Using r2SCAN in GPAW, the biaxial strain in the (0001) plane is varied until the Fermi velocity of Ru (hcp) lies within 0.020 ×10⁵ m/s of 6.682 ×10⁵ m/s. All calculations start from structures previously relaxed with PBEsol. Only the settings -1, 0, +1 and +2 % were available for the runs.

At 0 %, the first run yields 6.798 ×10⁵ m/s. Since the value is above the target and a single run gives no direction, a second run follows at +2 %, giving 6.546 ×10⁵ m/s. Drawing a straight line through the last two results puts the target at about +0.9 %. Of the available settings, +1 % is nearest, and it gives 6.681 ×10⁵ m/s. This is within the tolerance, and the search ends after three runs.